Finding the biaxial strain in the (100) plane at which Si2SnO6 (C222) has the minimum direct gap we want

Which biaxial strain in the (100) plane brings the minimum direct gap of Si2SnO6 (C222) to 3.22 eV? We accept anything within 0.03 eV. To find out, we run PW91 in SIESTA 5.4.2. Before these calculations, the crystal structures had been relaxed. The method for that was PBE. Nothing between the listed points is computed. The available settings are -1.5, 0, +1.5 and +3 %.

We start at 0 %. The result is 3.16 eV. Too low. With only one point, the direction is unclear. A second run at +1.5 % gives 2.99 eV.

The value moved away from the target. We switch direction and run at −1.5 %. That gives 3.31 eV. Look at −1.5 % and 0 %, which sit next to each other. The target 3.22 eV falls between their results. But neither one is close enough. Of the two, 0 % comes closest, at 3.16 eV. Drawing a line between them, we would hit the target near −0.6 %.